### Finding a crystal with a chosen density of states near the Fermi level among films that contain scandium

Here we have 10 films that contain scandium, and we look for one with a density of states near the Fermi level of 1.35 states/eV per atom, within 0.06 states/eV per atom. The density of states near the Fermi level is calculated for one candidate at a time with PBEsol in the unnamed plane-wave code.

Each candidate's mean nearest-neighbour distance is known from earlier calculations, as shown in this table:

```
candidate              crystal structure                     film  mean nearest-neighbour distance (Å)
YSc(001)                               –  10 Å, Sc at the surface                                3.255
La3Sc2Pt10Si5Ge5(010)                  –  11 Å, Sc at the surface                                2.537
ScVSn2(100)                       Pmn2_1                    6.4 Å                                2.657
ScPd7As2(100)                     I4/mmm                    4.0 Å                                2.482
Sc6As2S(110)                        C2/m                   10.6 Å                                2.592
Sc2Sb(101)                             –   7 Å, Sc at the surface                                2.830
ScIn3C3(11-20)                     P-6m2                    7.6 Å                                2.075
ScZnPd(100)                         Cmcm                    4.3 Å                                2.607
ScTaC2(11-20)                       R-3m                    9.5 Å                                2.129
La2Lu3Sc(11-20)                        –  11 Å, Sc at the surface                                3.338
```

Earlier results tell us something useful about films that contain scandium: when the mean nearest-neighbour distance is larger, the density of states near the Fermi level is mostly higher as well. This guides which candidate we pick.

First we calculate ScIn3C3(11-20) and get a density of states near the Fermi level of 0.33 states/eV per atom.

We are below the target, which points to a larger mean nearest-neighbour distance. The next candidate is ScVSn2(100), with a mean nearest-neighbour distance of 2.657 Å, and it gives 0.71 states/eV per atom.

Too low. So we look for a larger mean nearest-neighbour distance and choose Sc2Sb(101), at 2.830 Å. Its result is 1.31 states/eV per atom.

We have found our crystal, so the search is finished.